I look among 13 crystals that contain silicon for one with a density of 3.79 g/cm³, to within 0.20 g/cm³. Each candidate is calculated in turn with PBE in VASP. For all candidates the mean atomic mass is known beforehand, as listed here:

| candidate | structure | mean atomic mass (u) |
|---|---|---|
| HfSi2O6 | P1 | 37 |
| V3Si2 | P-3m1 | 42 |
| SiSbSe | P6_3mc | 76 |
| TaSi | rock salt | 105 |
| SiCl | R-3m | 32 |
| Co8Si15 | R3m | 39 |
| Ru2Si2N | P-3m1 | 54 |
| TiMoSi6 | Amm2 | 39 |
| Si3Bi2TeSe2 | P-3m1 | 98 |
| Si2B | Pnnm | 22 |
| SiO2 | P4_12_12 | 20 |
| Si4C3 | P-43m | 21 |
| TiSi2 | cubic Laves | 35 |

In earlier results for crystals that contain silicon, mean atomic masses and densities mostly rise together, a higher mean atomic mass with a higher density. That guides which candidate I try.

Run 1 is Si2B, giving 3.01 g/cm³.

Too low. I switch to a higher mean atomic mass, choosing SiCl at 32 u: 2.74 g/cm³.

Against the rule of thumb, SiCl takes me further from the target. The mean atomic mass alone does not decide it, and I go on. Since the value is too low, I pick V3Si2, whose mean atomic mass is higher at 42 u. Result: 4.65 g/cm³.

Taking the last two results as a straight line, the target lies at a mean atomic mass near 37 u, so I calculate HfSi2O6 (37 u) next: 3.81 g/cm³.

It matches 3.79 g/cm³ within the tolerance, so this is the crystal I wanted.